To find the strain along [100] under uniaxial stress at which Co2NiSi6 (I4/mmm) attains a transverse strain of 0.330 %, within 0.060 %, we performed a series of LDA calculations with CP2K. Since runs are possible only at -2, -1, +1 and +2 %, the answer is restricted to these values.

The search started from +1 %, which gives a value of -0.292 %. It is known that a crystal that is stretched in one direction usually shrinks across it. As the current result was too low, this pointed to -1 % as the next setting, and the run there gave 0.310 %. The result is thus within the tolerance, and the search concluded after two runs in total.